We determine the share of Ge replaced by Se for which the lattice parameter c of GeO2 (rutile) equals 2.940 Å within 0.004 Å, and we do so by running PET-OMat-S calculations in UPET. The calculations are possible at 0, 6.25, 12.5 and 25 % and at no other setting.

We begin with a run at 6.25 %, which gives 2.924 Å. We are below the target but cannot yet tell which way to go, so we run at 0 % as well. This gives 2.904 Å. We fit a straight line to the last two runs and find the target at roughly 11.2 %. Running at 12.5 %, the nearest available setting, gives 2.941 Å. This lies within the tolerance of the target, so the search ends after three runs.